The share of Cr replaced by Mo is varied until the calculated density of CrB4 (Immm) comes within 0.060 g/cm³ of 4.773 g/cm³. All runs use PBEsol in VASP 6.6.1. Results may be obtained at 0, 33.3, 66.7 and 100 %, but not at intermediate or other settings.

The first run, at 100 %, gives 5.508 g/cm³. At the limit of the range the value obtained was higher than required. The search therefore moves inward to 33.3 %, for which the calculation gives 4.751 g/cm³. This satisfies the tolerance. In total the search comprised two runs. An interpolation between the runs gives about 35.2 % for exactly 4.773 g/cm³.